The maximum gap near the Fermi level of boron-doped crystals that contain carbon and the choice of a candidate

This search covers 13 boron-doped crystals that contain carbon. The target is a maximum gap near the Fermi level of 2.5 eV, within 0.1 eV, calculated with PBE in VASP for one candidate at a time.

Values of distance to the site's neighbours from prior calculations are available for all candidates:

```
candidate  crystal structure                                                              defect  mean distance to neighbours (Å)
MgCdC2O6                 R-3                                           B-doped, cell of 40 atoms                             1.37
Si3Sn2C5                P3m1                                           B-doped, cell of 30 atoms                             2.02
Si2C3                  I-4m2                                           B-doped, cell of 50 atoms                             1.91
Si5SnC6                   Cm                                           B-doped, cell of 24 atoms                             2.00
SiC4                     R3m                                           B-doped, cell of 40 atoms                             1.84
Si3C5                  P-43m                                           B-doped, cell of 32 atoms                             1.73
GeC7                   P-43m                                           B-doped, cell of 64 atoms                             1.61
Si5GeC6                 P3m1                                           B-doped, cell of 48 atoms                             1.97
LiC                     Immm  B-doped, −1.5% biaxial strain in the (100) plane, cell of 32 atoms                             1.37
TiSi4C5                  R3m                                           B-doped, cell of 40 atoms                             1.99
SiC7                   P-42m    B-doped, −1% biaxial strain in the (001) plane, cell of 32 atoms                             1.61
CaCN2                   R-3m                                           B-doped, cell of 32 atoms                             1.34
Si6GeC5                 P31m                                           B-doped, cell of 36 atoms                             1.96
```

Earlier results for boron-doped crystals that contain carbon show that those with a larger distance to the site's neighbours mostly have a smaller maximum gap near the Fermi level. This guides the choice of candidates. The first candidate is B-doped TiSi4C5, whose maximum gap near the Fermi level comes out as 0.5 eV. The result falls short of the target, so the search turns to a smaller distance to the site's neighbours. With B-doped MgCdC2O6, whose distance to the site's neighbours is 1.37 Å, the value is 3.3 eV. As the value is above the target, B-doped GeC7 is tried next, having a larger distance to the site's neighbours (1.61 Å). It yields 2.5 eV. This matches the target of 2.5 eV within the tolerance, so the search is complete.